We want to know the strain along [1-100] under uniaxial stress at which GaN (wurtzite) has a density of 6.16 g/cm³, to within 0.01 g/cm³. The runs below were done with PBEsol in VASP. Results can be looked up for the settings -2.4, -1.2, 0, +1.2 and +2.4 %, but not for any intermediate setting.

Starting at +2.4 %, we obtain 6.04 g/cm³.

The value so far is too low. Since stretching a crystal usually lowers its density, the next run moves to +1.2 %, which gives 6.08 g/cm³.

From a linear estimate based on the last two runs, the target should lie at about -1.2 %. Running at -1.2 %, the closest available setting, gives 6.16 g/cm³.

This is within tolerance: 6.16 g/cm³ at -1.2 %. The search took three runs.